**Finding the strain along [11-20] under uniaxial stress at which MgGeO3 (R-3) reaches a target minimum direct gap**

This search varies the strain along [11-20] under uniaxial stress for MgGeO3 (R-3) until its minimum direct gap comes within 0.01 eV of 4.16 eV. Each run uses LDA in GPAW. Runs are possible only at -0.75, 0, +0.75 and +1.5 %.

A run at 0 % opens the search with 4.31 eV.

The value lies above the target, and a single point gives no direction. We therefore try +0.75 % and get 4.24 eV.

The last two runs, joined by a straight line, point to about +1.61 %. The next run, at +1.5 %, the nearest available setting, gives 4.16 eV.

This lies within the tolerance, so the search ends after three runs.